**Which of the crystals of two elements has the target band gap?**

Which of 12 crystals of two elements has a band gap of 1.497 eV, within 0.100 eV? We calculate the band gap one candidate at a time with mBJ in VASP 6.6.1. For the structures, we relied on a prior relaxation with r2SCAN. For every candidate, the mean atomic mass is known in advance. Here they are:

| candidate | structure | mean atomic mass (u) |
|---|---|---|
| Ga4Cl7 | R-3m | 47.9 |
| GeO2 | rutile | 34.9 |
| MgS | R3m | 28.2 |
| SiC | P3m1 | 20.0 |
| IrAs2 | P2_1/c | 114.0 |
| MgSe | rock salt | 51.6 |
| K2Te | antifluorite | 68.6 |
| Sn3N4 | P6_3/m | 58.9 |
| K2Se | antifluorite | 52.4 |
| AlO | I4/mmm | 21.5 |
| HfS2 | Fd-3m | 80.9 |
| Mg3Bi2 | P-3m1 | 98.2 |

Among crystals of two elements, a higher mean atomic mass has mostly gone with a smaller band gap in earlier results. We use that to guide the choice.

The first candidate is K2Se, and its band gap comes out as 4.329 eV.

The result is too high, so the next mean atomic mass should be higher. IrAs2 has 114.0 u. It gives 0.937 eV.

A linear estimate based on the last two results gives a mean atomic mass of roughly 103.8 u. Among those left, Mg3Bi2 is closest at 98.2 u. Its result is 0.344 eV.

This time the rule of thumb did not hold: Mg3Bi2 took us further from the target. So the mean atomic mass is not all that matters here. The search goes on. To raise the result, the next crystal has a lower mean atomic mass: HfS2, at 80.9 u. Its calculation gives 1.548 eV.

This is the crystal we were looking for, so the search stops here.